This search looks for the volume per atom at which the band gap of ZnS (zinc blende) comes to 4.59 eV, within 0.03 eV. Each run uses r2SCAN0 in VASP. Only the values 18.938, 19.332, 19.727, 20.516 and 20.91 Å³ can be sampled in the calculations.

At 19.332 Å³, the first run gives 4.48 eV. The value is too low. With one run, the direction is not yet known. A second run at 20.516 Å³ gives 4.18 eV.

The last two runs, joined by a straight line, point to about 18.90 Å³. At 18.938 Å³, the nearest available setting, the result is 4.59 eV. This meets the target of 4.59 eV within the tolerance. The search ends.